Here the density of ZnCd2HgS4 (Pm) should come out at 5.35 g/cm³, within 0.02 g/cm³. The unknown is the biaxial strain in the (001) plane. We search for it with Stillinger-Weber runs in LAMMPS. The available settings are -3, -1.5, 0, +1.5 and +3 %. No others can be run.

The first run is at 0 %. It gives 5.45 g/cm³. The result so far is too high. Physics gives a guide here: stretching a crystal usually lowers its density. Following it, we choose +3 % and obtain 5.26 g/cm³. On a straight line through the last two results, the target lies at about +1.6 %. At +1.5 %, the nearest available setting, we get 5.35 g/cm³. The result falls within the tolerance. No further runs are needed.